The search covers 12 crystals that contain oxygen, with a target density of 4.16 g/cm³ and a tolerance of 0.10 g/cm³. The density of one candidate at a time is calculated with rSCAN in VASP. Known values of mean atomic mass for all candidates are given below.

| candidate | structure | mean atomic mass (u) |
|---|---|---|
| VInO4 | Cmmm | 38 |
| RbO | Immm | 51 |
| ScAlO3 | R3c | 24 |
| HfGeO4 | I-4m2 | 53 |
| SrZrO3 | cubic perovskite | 45 |
| KAlSnO4 | P31c | 36 |
| Zr2NbO6 | P-3m1 | 41 |
| GeO2 | P3_121 | 35 |
| KNbO3 | R3m | 36 |
| BaSrZr2O6 | R3m | 50 |
| GeSn3O8 | P2 | 46 |
| Y2ScAlO6 | R-3 | 35 |

In earlier results for crystals that contain oxygen, the density is mostly higher when the mean atomic mass is higher. This relation is used to select the next candidate.

1. First, GeO2 is calculated. Its density is 4.29 g/cm³.
2. The value lies above the target, so ScAlO3, whose mean atomic mass is lower at 24 u, is calculated next. It gives 4.10 g/cm³.

This crystal therefore meets the criterion, and the search stops after two runs.